# Finding the strain along [0001] under uniaxial stress that gives NbN (NiAs type) a set mean nearest-neighbour distance

The aim is to find the strain along [0001] under uniaxial stress that gives NbN (NiAs type) a mean nearest-neighbour distance of 2.1997 Å, to within 0.0008 Å. We run calculations with PET-OMAD-S in UPET to find it. Only the following settings are possible for the runs: -1, 0, +1 and +2 %.

The first run is at 0 %. It gives 2.1950 Å. The value so far is too low. We know that stretching a crystal usually moves its atoms apart. So the next run used +1 %. It gave 2.2002 Å. So the target of 2.1997 Å is met within the tolerance. It took two runs.